There are 9 crystals of space group Fm-3m that contain fluorine to choose from, and the aim is a shear modulus of 22.21 GPa, within 1.00 GPa. Each candidate's shear modulus is computed separately at the SevenNet-l3i5 level in SevenNet 0.13.0. Earlier calculations give the volume per atom of each candidate, as listed in the table below.

```
candidate    volume per atom (Å³)
Na6Se2ClO8F                 16.07
Na6Te2ClO8F                 17.81
HfZnF6                      16.67
RbKCa2F6                    18.23
Rb2KCrF6                    18.24
Rb2CrAgF6                   17.15
Rb2NaCrF6                   15.78
RbKMg2F6                    13.71
K2MgZnF6                    13.70
```

In earlier results for crystals of space group Fm-3m that contain fluorine, the volumes per atom and shear moduli have mostly moved in opposite directions, a larger volume per atom usually meaning a lower shear modulus. The selection follows this pattern. Starting with K2MgZnF6, one obtains a shear modulus of 37.30 GPa. This is too high, so a crystal with a larger volume per atom is taken next: Na6Se2ClO8F, whose volume per atom is 16.07 Å³. It gives 20.11 GPa. A straight line through the last two results puts the target at a volume per atom of about 15.78 Å³. Of the remaining candidates, Rb2NaCrF6 comes nearest (15.78 Å³), and it gives 21.92 GPa. This is the crystal that was looked for, and no further candidates need be examined.